**Finding the biaxial strain in the (0001) plane that gives MgZnSiGeO6 (R3) a target band gap**

We want the band gap of MgZnSiGeO6 (R3) to come to 2.8 eV, give or take 0.1 eV, and we look for the biaxial strain in the (0001) plane that does this. Each run is a PBEsol calculation in SIESTA 5.4.2. Before these calculations, the structures had been relaxed with PBE, which is not the method used for the values here. Only -3, -1.5, 0, +1.5 and +3 % can be chosen as settings for a run.

The first run, at 0 %, gives 3.3 eV.

Too high. With only one point we do not yet know which way to move, so we run at +3 % and get 2.8 eV. Since this lies within the tolerance, we stop here.